Finding a wanted ionisation energy among films with (11-20) faces that contain tin

The task is to find, among 14 films with (11-20) faces that contain tin, one with an ionisation energy of 4.687 eV, to within 0.040 eV. Each candidate needs its own PBEsol calculation in VASP.

For each candidate we already know the band gap from previous calculations, as the table shows.

\begin{tabular}{lrrr}
\hline
candidate & crystal structure & film & band gap (eV) \\
\hline
HgSnN2(11-20) & R3m & 3.6 Å & 0.807 \\
GeSn4Te4Se(11-20) & R3m & 4.3 Å & 0.649 \\
GeSn2Te2S(11-20) & P3m1 & 6.3 Å & 0.339 \\
Ge4SnTe2S3(11-20) & R3m & 4.0 Å & 1.031 \\
SiGe4Sn(11-20) & P3m1 & 8.2 Å, H-capped & 0.914 \\
KSn2AsBr2(11-20) & P-6m2 & 6.3 Å & 0.218 \\
GeSnPbC(11-20) & P3m1 & 4.0 Å & 0.434 \\
ZnSnSb2(11-20) & R3m & 4.4 Å & 0.467 \\
SnPb4Te3S2(11-20) & R-3m & 4.4 Å & 1.217 \\
Si3Ge2Sn(11-20) & P3m1 & 8.1 Å, H-capped & 1.107 \\
GeSn4Te5(11-20) & R-3m & 4.4 Å & 0.548 \\
Cd2SnTeSe2(11-20) & P-3m1 & 4.2 Å & 1.306 \\
SiGe2Sn(11-20) & R3m & 6.2 Å, H-capped & 1.240 \\
SnPbTe2(11-20) & R-3m & 9.0 Å & 0.608 \\
\hline
\end{tabular}

The choice follows a trend from earlier results for films with (11-20) faces that contain tin. Where the band gap is larger, the ionisation energy is mostly higher as well.

The search begins with Si3Ge2Sn(11-20). The calculation yields an ionisation energy of 4.550 eV.

Too low, so you choose SiGe2Sn(11-20), whose band gap is larger at 1.240 eV. The calculation gives 4.673 eV.

That matches the target of 4.687 eV, and the search ends after two runs.